# Finding the share of N replaced by C that gives TiNbN2 (P4/mmm) the wanted lattice parameter a

Here's the question: at which share of N replaced by C does the lattice parameter a of TiNbN2 (P4/mmm) reach 3.0675 Å, to within 0.0030 Å? We answer it with r2SCAN calculations in VASP 6.6.1. Here the choice is fixed in advance: a run is possible at 0, 25, 50, 75 and 100 % and at no other setting.

First we try 75 %, which gives 3.1059 Å.

Since the value is above the target and one run doesn't show the direction, we add a second run at 100 %, which gives 3.1236 Å.

A straight line through the last two runs hits the target at about 21 %. The nearest available setting is 25 %, and there we get 3.0775 Å.

A linear estimate from the last two runs points to about 9 %. Taking the nearest available setting, 0 %, we get 3.0681 Å.

That is within the tolerance, so we stop.

To keep track, the table below lists every run in the order we made them.

```json
[
  {"share replaced (%)": 75, "a (Å)": 3.1059},
  {"share replaced (%)": 100, "a (Å)": 3.1236},
  {"share replaced (%)": 25, "a (Å)": 3.0775},
  {"share replaced (%)": 0, "a (Å)": 3.0681}
]
```